Selecting from crystals that contain niobium a crystal with a chosen formation energy

Here the search runs over 10 crystals that contain niobium. The aim is a formation energy of -1.62 eV/atom, within 0.10 eV/atom, and each candidate is calculated separately with r2SCAN in the unnamed code.

The table below lists the mean nearest-neighbour distance of each candidate, as known from earlier calculations.

| candidate | structure | mean nearest-neighbour distance (Å) |
|---|---|---|
| HfTiNbN3 | I4mm | 2.14 |
| KScNb2O6 | P4/mmm | 2.13 |
| LiNbO3 | C2/m | 1.97 |
| NbO2 | I4_1/a | 1.95 |
| Nb5WSi4 | P4/mmm | 2.74 |
| NbCo6W | P-6m2 | 2.46 |
| TaNbH2O6 | R-3 | 1.57 |
| Ta5NbC6 | P-3m1 | 2.23 |
| NbAl | P4/mmm | 2.83 |
| ZrTaNbN3 | P3m1 | 2.21 |

For crystals that contain niobium, previous results indicate that the mean nearest-neighbour distance and the formation energy tend to rise together, those with a larger mean nearest-neighbour distance mostly having a higher formation energy. We use this to pick candidates.

Starting with Ta5NbC6, we find a formation energy of -0.73 eV/atom.

This is too high, so the next candidate should have a smaller mean nearest-neighbour distance: LiNbO3, with a mean nearest-neighbour distance of 1.97 Å. It gives -2.74 eV/atom.

The two latest results, taken on a straight line, point to a mean nearest-neighbour distance of roughly 2.11 Å. We choose KScNb2O6, whose mean nearest-neighbour distance of 2.13 Å is the nearest remaining, and obtain -2.69 eV/atom.

To bring the value up, we move to a larger mean nearest-neighbour distance and take ZrTaNbN3, at 2.21 Å. The calculation gives -1.36 eV/atom.

Joining the last two results by a straight line, we expect the target at a mean nearest-neighbour distance of about 2.19 Å. Among those left, HfTiNbN3 (2.14 Å) is nearest and gives -1.66 eV/atom.

The result meets the target of -1.62 eV/atom within the tolerance, and this crystal is the one sought.